### Locating the share of Ge replaced by C at which Si7Ge3 (Imm2) reaches a target lattice parameter a

Calculations with PET-OMAD-S in UPET determine the share of Ge replaced by C at which Si7Ge3 (Imm2) has a lattice parameter a of 3.278 Å, to within 0.030 Å. Runs are available only at 0, 33.3, 66.7 and 100 %.

Run 1 at 66.7 % yields 3.487 Å. This is above the target. To find which way to go, a second run follows at 0 %. It gives 3.885 Å. Wrong direction. The next run, at 100 %, gives 3.260 Å. The target is 3.278 Å, and this result is within tolerance. The search ends after three runs.